Among 11 crystals that contain silicon, I looked for one with a maximum zone-centre phonon frequency without LO shift of 836.57 cm⁻¹ to within 20.00 cm⁻¹, running PET-OMAD-S in UPET 0.3.1 on one candidate after the other.

The following list gives the mean atomic mass of each candidate, known in advance.

| candidate | structure | mean atomic mass (u) |
|---|---|---|
| ZrTi3Si2Ge2 | Pmm2 | 54.5 |
| Ag6SiSb | Pmm2 | 99.6 |
| HfSiO4 | I4_1/a | 45.1 |
| Zr2SiGe | P2_1/m | 70.8 |
| W2MoSi6 | C222 | 70.2 |
| Si5Ge4Sn3C4 | P3m1 | 52.2 |
| HfNb3Si2C6 | P3m1 | 48.8 |
| SiGe2PbN4 | I-4 | 54.6 |
| Hf2TiIrSi4 | Pm | 88.7 |
| GaAgSiSe4 | I-4 | 74.5 |
| HfTiSi4N8 | Pm | 32.2 |

The choice follows a trend seen in earlier results for crystals that contain silicon: those with a higher mean atomic mass mostly have a lower maximum zone-centre phonon frequency without LO shift.

1. I started with W2MoSi6 and got a maximum zone-centre phonon frequency without LO shift of 410.84 cm⁻¹.
2. To bring the value up, the next candidate has a lower mean atomic mass: HfSiO4 (45.1 u). The result is 876.29 cm⁻¹.
3. The straight line through the two most recent results crosses the target at a mean atomic mass of about 47.2 u. HfNb3Si2C6, at 48.8 u, is the closest candidate left and gives 827.79 cm⁻¹.

That result is within the tolerance of the target, so this is the crystal the search was after.